**Searching films that contain sodium for a chosen ionisation energy**

Our target is an ionisation energy of 7.35 eV, with a tolerance of 0.20 eV, somewhere among 12 films that contain sodium. We calculate the candidates one by one with HSE06@PBE in GPAW. The relaxation of the structures was carried out with PBEsol, before the calculations reported here. The following table gives the band gap for each candidate, as obtained in earlier calculations.

| candidate | crystal structure | film | band gap (eV) |
|---|---|---|---|
| NaInI2(010) | – | 12 Å, Na at the surface | 1.850 |
| NaLaO2(001) | I4_1/amd | 11.4 Å | 3.280 |
| BaNaP(10-10) | P-62m | 20.4 Å | 1.171 |
| Na3LiO2(111) | – | 13 Å, Li at the surface | 3.639 |
| RbNaLi2O2(100) | Pmn2_1 | 3.4 Å | 2.850 |
| Na2MgCl4(100) | Pbam | 6.9 Å | 5.308 |
| NaLiGa2Te4(100) | I-4 | 13.5 Å | 2.270 |
| NaCl(110) | rock salt | 7.9 Å | 5.645 |
| Na2SO4(001) | Fddd | 15.4 Å | 6.658 |
| K2Na4S3(111) | – | 11 Å, K at the surface | 2.234 |
| NaClO3(001) | P2_1/m | 6.2 Å | 6.890 |
| NaInTeSe(100) | C2/m | 8.0 Å | 2.633 |

Among films that contain sodium, a larger band gap has mostly gone with a higher ionisation energy in earlier results, and the search uses this to choose the next candidate.

1. First up is NaClO3(001), with a result of 7.84 eV.
2. Since the value is too high, we pick Na2SO4(001), whose band gap is smaller at 6.658 eV. The calculation gives 8.38 eV.
3. The result for Na2SO4(001) moved away from the target, against the rule of thumb, so the band gap is not all that counts. The search goes on. Since the value is too high, we pick NaCl(110), whose band gap is smaller at 5.645 eV. The calculation gives 7.34 eV.

That settles it after three runs: this crystal is the one we were looking for.